The aim is to find which of 13 films that contain platinum has a density of states near the Fermi level of 0.511 states/eV per atom, to within 0.040 states/eV per atom. The density of states near the Fermi level is calculated with LDA in the unnamed code, one candidate at a time. Earlier calculations provide the mean nearest-neighbour distance of every candidate, as listed in the following table.

\begin{tabular}{lrrr}
\hline
candidate & crystal structure & film & mean nearest-neighbour distance (Å) \\
\hline
PdPtSi2(010) & Pmc2\_1 & 11.9 Å & 2.378 \\
Co2Pt3Ir(11-20) & – & 8 Å, Ir at the surface & 2.530 \\
Cu4Pt(10-11) & R-3m & 9.0 Å & 2.444 \\
CoPt(11-20) & R-3m & 5.3 Å & 2.444 \\
Ag2Pt(001) & – & 12 Å, Pt at the surface & 2.788 \\
FeCo2Pt(010) & C2/m & 5.2 Å & 2.374 \\
NiPtSiGe(100) & P2\_1 & 10.8 Å & 2.322 \\
Co3Pd2PtO6(100) & – & 13 Å, O at the surface & 1.844 \\
Fe3CoNiPt(11-20) & P3m1 & 6.0 Å & 2.352 \\
Co3Pd2PtSeO5(100) & – & 13 Å, Se at the surface & 1.915 \\
Au2PtIr(11-20) & P-6m2 & 5.5 Å & 2.552 \\
Pt2SiGe(010) & Pmc2\_1 & 6.0 Å & 2.351 \\
Co3Pd2PtSO5(100) & – & 13 Å, S at the surface & 1.903 \\
\hline
\end{tabular}

In earlier results for films that contain platinum, a higher density of states near the Fermi level was mostly found where the mean nearest-neighbour distance was larger. This relation, limited to films that contain platinum, is used to select candidates.

For NiPtSiGe(100), the first candidate, the density of states near the Fermi level comes out at 0.392 states/eV per atom. The result is below the target, which points to a crystal with a larger mean nearest-neighbour distance. PdPtSi2(010), whose mean nearest-neighbour distance is 2.378 Å, gives 0.496 states/eV per atom. The crystal sought has therefore been found, after two runs.